This page tracks a search among 15 crystals of space group Imm2. The goal is a mean nearest-neighbour distance of 2.542 Å, give or take 0.020 Å. Candidates are calculated one by one with PET-MAD-S 1.6 in UPET 0.3.1. We list the mean atomic mass of each candidate, which is already known.

```
candidate   mean atomic mass (u)
TaNb5P6                    69.28
Al3SbAs2                   58.76
Cu2SnS3                    57.00
GaIn2As3                   87.35
B3SbAs2                    50.67
Ga3SbAs2                   80.13
TaNbVC3                    60.14
In2GeTe2S2                 88.80
Cd5Te4S                   110.45
Zn3AlGa4                   62.75
Al2GaSb3                   81.49
ZrHf4C4N                   86.72
Si5GeC4                    26.11
BaSrTi2O6                  41.67
Zn2CdS3                    56.56
```

Earlier results for crystals of space group Imm2 show a trend. Those with a higher mean atomic mass mostly have a larger mean nearest-neighbour distance. We use this to guide the choice.

The search begins with Al3SbAs2, which gives 2.497 Å. The value falls short. Zn3AlGa4 has a higher mean atomic mass, namely 62.75 u. We calculate it and get 2.441 Å. The rule of thumb fails for Zn3AlGa4. Its result moved away from the target, so the mean atomic mass is not the whole story. Since the value is too low, we look for a higher mean atomic mass. TaNb5P6 has 69.28 u. It gives 2.539 Å. This crystal meets the target of 2.542 Å within the tolerance. We stop here, after three runs.